At what biaxial strain in the (010) plane does the strain normal to the plane of Ta3Nb2C5 (C2/m) reach −1.26 %, within 0.20 %? This is determined by calculations with PET-OMat-S in UPET 0.3.1. Runs may be made at -2.4, -1.2, +1.2 and +2.4 %. No other settings are possible.

The search begins at −1.2 %, with a result of 0.93 %. It is known that a crystal that is stretched in a plane usually gets thinner across it. With the current value too high, this points to +2.4 % as the next setting, which gives −1.57 %. The target lies between the results at −1.2 % and +2.4 %, so the next run is at +1.2 %, between the two. It gives −0.82 %. The settings +1.2 % and +2.4 % are adjacent, and the target, −1.26 %, falls between their results. Neither lies within the tolerance, so the search ends without a match. The nearest result is that of +2.4 %, −1.57 %. Linear interpolation places the target at about +1.9 %.